# Screening crystals that contain carbon for a target density

Which of 14 crystals that contain carbon has a density of 9.370 g/cm³, within 0.300 g/cm³? To find out, we calculate the density for one candidate after another with MACE-MPA-0 in MACE. For guidance, the table below gives the known mean atomic mass of each candidate.

```
candidate,mean atomic mass (u)
ZrHfSiC (P4/mmm),77.5
Ge3Sn7C2 (P3m1),89.4
Ti2V2CN (C2/m),37.3
Ti2TaC3 (Immm),52.1
HfTa4C5 (Immm),96.2
Ti3Mo3CN5 (P3m1),42.8
K2PtC2 (P-3m1),59.5
Ta2NbCN2 (Pm),82.5
HfMoC2 (R3m),74.6
Si9Sn2C (P3),41.8
Hf3Nb3C4 (P3m1),86.2
Ga3RuC4 (Immm),44.8
Zr2V3C2N3 (I4mm),40.1
NbSi7C8 (P3m1),24.1
```

Earlier results for crystals that contain carbon show that those with a higher mean atomic mass mostly have a higher density, and this guides which candidate to try next.

The search begins with HfTa4C5, at 14.043 g/cm³. Because the result is too high, we choose K2PtC2 next, whose mean atomic mass of 59.5 u is lower. Its value is 4.054 g/cm³. From a straight line through the previous two points, the target should correspond to a mean atomic mass near 79.0 u. ZrHfSiC, with 77.5 u, is the closest candidate left and comes out at 7.926 g/cm³. A straight line through the last two results puts the target at a mean atomic mass of about 84.2 u. Of the remaining candidates, Ta2NbCN2 comes nearest with 82.5 u, and it gives 11.725 g/cm³. The search ends here without a match. Going by the results so far and the rule that guided the search, the crystal we are after should have a mean atomic mass between 77.5 u and 82.5 u, but none of the candidates we have not yet tried falls in that range. The closest result came from ZrHfSiC, at 7.926 g/cm³.